Searching crystals of three elements for a target volume per atom

Among 13 crystals of three elements, the crystal with a volume per atom of 22.2 Å³, within 0.8 Å³, was searched for by calculating candidates individually with PET-OMat-S in UPET. The following table gives the known mean atomic mass of each candidate.

| candidate | structure | mean atomic mass (u) |
|---|---|---|
| Ge3SnPb2 | I-4m2 | 125.2 |
| AlGa7Ag4 | Amm2 | 78.9 |
| CoSnO3 | R-3 | 45.1 |
| MnCoB2 | Amm2 | 33.9 |
| GeSnTe2 | P4/mmm | 111.6 |
| YPt2Pb2 | I4/mmm | 178.7 |
| BaAl9Ni2 | P6/mmm | 41.5 |
| Mg2TeS | P3m1 | 52.1 |
| CuBiSe2 | R-3m | 107.6 |
| Ni3Cu3Sb2 | Pmm2 | 76.3 |
| Co3Ni3Pd | R3 | 65.6 |
| ZrCo6Ge6 | P6/mmm | 67.7 |
| VMoN2 | R-3m | 43.7 |

For crystals of three elements, previous calculations indicate that those with a higher mean atomic mass mostly also have a larger volume per atom, and the next candidate was chosen on this basis.

1. We began with BaAl9Ni2, for which the volume per atom was calculated to be 18.1 Å³.
2. Since the value was too low, Co3Ni3Pd was calculated next, its mean atomic mass of 65.6 u being higher. The result was 11.5 Å³.
3. Co3Ni3Pd did not follow the expected trend and moved the result away from the target. Since the mean atomic mass evidently does not account for everything, further candidates were calculated. To raise the value, a candidate with a higher mean atomic mass was selected. Ge3SnPb2, with 125.2 u, gave 32.3 Å³.
4. Fitting a straight line to the last two results suggests a mean atomic mass of roughly 96.3 u. CuBiSe2, at 107.6 u, is the closest of the candidates left and gave 22.6 Å³.

This crystal thus satisfies the target of 22.2 Å³ and concludes the search.